**Matching a target formation energy within a set of crystals that contain scandium**

Here we search for a formation energy of -1.1327 eV/atom, within 0.1000 eV/atom, among 12 crystals that contain scandium. Candidates are calculated one at a time with MACE-MPA-0 in MACE 0.3.16.

Earlier calculations give the mean nearest-neighbour distance of each candidate, listed in the table below.

```
candidate	mean nearest-neighbour distance (Å)
ScGa3N4 (P-6m2)	2.012
ScTaO4 (P2/c)	1.966
ScNi6AsP3 (P-6m2)	2.320
Sc2Ti2O7 (C2/m)	1.891
Sc2Hf3PC4 (R3m)	2.333
Y3ScO6 (Cm)	2.193
ScGaN2 (I4_1/amd)	2.088
Sc3InO6 (Cm)	2.061
Sc2FeGe2Sn4 (I4/mmm)	2.667
Sc3InO6 (R-3)	2.087
ScTaGa2 (Pmmm)	2.845
Sc7Ga5Ge6O30 (P1)	1.866
```

Earlier results for crystals that contain scandium show that those with a larger mean nearest-neighbour distance mostly have a higher formation energy. We use this to guide the choice. For ScGa3N4, our first candidate, the calculation gives -0.6368 eV/atom. That is too high, so the next candidate should have a smaller mean nearest-neighbour distance: Sc2Ti2O7, with 1.891 Å. It gives -3.4621 eV/atom. From a linear estimate based on the last two runs, the target should lie at a mean nearest-neighbour distance near 1.991 Å. The closest candidate left is ScTaO4, with 1.966 Å. Its result is -3.3691 eV/atom. This is where the search stops without a match. Going by the results so far and the rule we used to pick candidates, the crystal we want should have a mean nearest-neighbour distance between 1.966 Å and 2.012 Å. None of the untried candidates falls in that window. The closest we got was ScGa3N4, with -0.6368 eV/atom.